The aim is to find, among 14 crystals of three elements, a crystal with a band gap on the k-point mesh of 1.90 eV, accepted within 0.10 eV. Each candidate is calculated separately with PBE+U, using VASP 6.6.1. A gap below 0.1 eV counts as zero. Each candidate's mean atomic mass is already known. The table below lists these values.

| candidate | structure | mean atomic mass (u) |
|---|---|---|
| Eu6Si5C2 | Pmmn | 82.8 |
| K2V9O19 | C2/m | 28.0 |
| Sr3CrO5 | I4/mcm | 43.9 |
| GdRuSn4 | I4/mcm | 122.2 |
| CrAl3O6 | R3 | 22.9 |
| Eu3Ir3Sb4 | I-43d | 152.0 |
| Gd5Zn2Ru3 | I2_13 | 122.0 |
| Rb2Mn2O3 | I2_13 | 47.0 |
| GdAl3Ru | Pm-3m | 67.9 |
| Ca2V3O8 | C2/m | 27.8 |
| Na4CrO4 | P-1 | 23.1 |
| Ni2Sn3O8 | C2 | 46.3 |
| Co2SO5 | C2 | 28.7 |
| Ni3AgF7 | Imma | 37.9 |

Previous results for crystals of three elements point to a common trend, in which candidates with a higher mean atomic mass mostly have a smaller band gap on the k-point mesh. This trend is used to pick the next candidate. For the first candidate, CrAl3O6, the calculation gives 4.02 eV. The last result exceeds the target, so Eu6Si5C2 is calculated next, with a higher mean atomic mass of 82.8 u. It gives 0.00 eV. The last two results, joined by a straight line, meet the target at a mean atomic mass of about 54.5 u. Of the remaining crystals, Rb2Mn2O3 (47.0 u) is closest. It gives 0.87 eV. The last result falls short of the target, so Na4CrO4 is calculated next, with a lower mean atomic mass of 23.1 u. It gives 1.93 eV. With this result inside the tolerance, the crystal is identified, and the workflow stops after four runs.